**Searching sheets that contain manganese for a target maximum atomic spin moment**

Which of 9 sheets that contain manganese has a maximum atomic spin moment of 4.00 μB, within 0.06 μB? We compute the maximum atomic spin moment one candidate at a time with PBE+D3(BJ) in VASP.

Below are the mean nearest-neighbour distances of the candidates, as found in earlier calculations.

```
candidate                           form  mean nearest-neighbour distance (Å)
Mn2FeO6                         2 layers                                 1.90
MnAlGaSe4                   single layer                                 2.44
MnBi2Te4   parallel, Te over a deeper Te                                 2.97
Mn2CrO6                         2 layers                                 1.91
MnPbI2Cl2                   single layer                                 2.75
MnS2                        single layer                                 2.21
MnC2O6                          2 layers                                 1.36
MnInBiTe4                   single layer                                 2.91
MnFeTeSe                        2 layers                                 2.43
```

For sheets that contain manganese, earlier results mostly pair a larger mean nearest-neighbour distance with a larger maximum atomic spin moment, and this guides the search.

Starting with MnBi2Te4, the maximum atomic spin moment comes out as 4.17 μB. Too high. Next is MnInBiTe4, with the smaller mean nearest-neighbour distance of 2.91 Å, giving 4.12 μB. Since the value is too high, we pick MnPbI2Cl2 with its smaller mean nearest-neighbour distance (2.75 Å) and obtain 4.43 μB. Contrary to the rule of thumb, MnPbI2Cl2 moved the result away from the target. The mean nearest-neighbour distance alone does not decide, and the search continues. Since the value is too high, we pick MnAlGaSe4 with its smaller mean nearest-neighbour distance (2.44 Å) and obtain 3.96 μB. The result is within tolerance, so this is the crystal sought, and the search ends after four runs.